Which share of Cd replaced by Zn gives Cd4Te2SeS (Amm2) the wanted lattice parameter c

For Cd4Te2SeS (Amm2), the share of Cd replaced by Zn giving a lattice parameter c of 11.802 Å within 0.040 Å is sought by calculation (PBEsol, VASP). Only the following settings are open for runs: 0, 25, 50, 75 and 100 %.

Run 1, at 0 %, gives 12.407 Å. The starting setting was the end of the available range, and its value was too high. The search can move in one direction only. Next: 25 %, giving 12.201 Å. Straight-line estimate: 73 %. Next run at the nearest available setting, 75 %. Result 11.783 Å. That meets the target 11.802 Å within tolerance. Search stopped after three runs.